The question here is at which thickness of a film with (10-11) faces the work function of Ni2Pt (P-3m1) comes to 5.158 eV, to within 0.005 eV. Calculations with PBEsol in Quantum ESPRESSO are used to find it. We are restricted here to a fixed set of settings, namely 4.3, 6.4, 8.5 and 10.7 Å.

We start with 6.4 Å and obtain 5.188 eV. That lies above the target. To see which direction helps, we add a run at 10.7 Å, and obtain 5.155 eV. Since this falls within the tolerance, the search ends after two runs.